We look for the pressure that brings the volume per atom of CO2 (Pa-3) to 11.47 Å³ within 0.20 Å³, using PET-OMat-S+D3(BJ) in UPET. Runs are possible at 0, 1.5, 3 and 6 GPa, and at no other setting.

We start at 0 GPa and obtain 15.30 Å³. We know that pressure lowers the volume per atom. With the current value too high, this points to 3 GPa, which yields 12.44 Å³. The value approaches the target without reaching it, so we run at 6 GPa. The result is 11.33 Å³. We accept this result, since it falls within the tolerance around the target 11.47 Å³. The search ends after three runs.